Question: which strain along [010] under uniaxial stress brings the density of FePd2Pt (Pmmm) to 13.71 g/cm³, within 0.01 g/cm³? Method: PBEsol in VASP. The choice of setting is limited to -1.6, -0.8, 0, +0.8 and +1.6 %.

The search starts at 0 %. The result there is 13.67 g/cm³. The value so far is too low. It is known that stretching a crystal usually lowers its density. The next setting is therefore -1.6 %. It gives 13.71 g/cm³. This lies close enough to the target of 13.71 g/cm³. The search stops after two runs.